This memo records a search for the biaxial strain in the (0001) plane at which Al2InP3 (P3m1) has a band gap of 0.81 eV, within 0.02 eV, using PBE in ABINIT. The crystal structures were relaxed beforehand with a different method, PBEsol. Only the settings -3.6, -2.4, -1.2 and 0 % can be run.

A first calculation at -1.2 % returns 1.16 eV. With the value too high and no direction yet known, the next setting is -2.4 %. Result: 1.00 eV. From a straight line through the two latest results, the target falls at roughly -3.8 %. The closest available setting is -3.6 %. It yields 0.81 eV. The target of 0.81 eV is met within tolerance, and the search stops here.